# Looking through crystals that contain carbon for a given density

I want to find which of 14 crystals that contain carbon has a density of 7.0 g/cm³, within 0.3 g/cm³. I calculate the density one candidate at a time with LDA in VASP.

Below are the candidates with their known mean atomic mass.

| candidate | structure | mean atomic mass (u) |
|---|---|---|
| ZrV2C3 | I4/mmm | 38.19 |
| Si4GeCN8 | R3m | 22.07 |
| Si2Ge2SnC | Imm2 | 55.36 |
| HfTa3Al2C2 | P3m1 | 99.92 |
| CO2 | Fd-3m | 14.67 |
| TiSi2C3 | P3m1 | 23.34 |
| HfTi4CN4 | R3m | 43.80 |
| SiC | P2_1 | 20.05 |
| Ta2NbC3 | Ima2 | 81.81 |
| Si3Ge2Sn2C3 | R3m | 50.30 |
| HfTiNb2C2N2 | P3m1 | 58.03 |
| Ti2Nb2C3N | I4/mmm | 41.45 |
| NbRuCN | P-6m2 | 55.00 |
| Zr2CN | C2/m | 52.12 |

For crystals that contain carbon, earlier results suggest that the density is mostly higher when the mean atomic mass is higher. I pick the next candidate with this in mind.

My first calculation is for TiSi2C3. The result is 3.5 g/cm³. That is too low, so I take a crystal with a higher mean atomic mass: Zr2CN, with 52.12 u. It gives 7.2 g/cm³. This is the crystal I was looking for.